Target: a density of 6.98 g/cm³ for CsLuTi2O6 (Amm2), within 0.02 g/cm³. The pressure is varied, and each run is calculated with PBEsol in VASP. Calculations are available only at 0, 1.5, 3, 4.5 and 6 GPa.

Starting at 4.5 GPa, the result is 6.91 g/cm³. The value so far is too low. Since pressure raises the density, the next setting is 6 GPa, which gives 6.98 g/cm³. The result is within tolerance, which ends the search after two runs.